## Finding the share of Ga replaced by Al at which GaSb (zinc blende) reaches a wanted band gap

For GaSb (zinc blende), we ask which share of Ga replaced by Al gives a band gap of 0.39 eV, with a tolerance of 0.02 eV, and answer it with PBE runs in VASP 6.6.1. Runs can be performed at 0, 50, 75 and 100 %, but not at any intermediate setting.

At 50 %, the first result is 0.34 eV. Too low so far. To see which way to move, we add a run at 75 %, giving 0.40 eV. The result falls within the tolerance, and no further runs are needed. An interpolation between runs places exactly 0.39 eV near 70.8 %.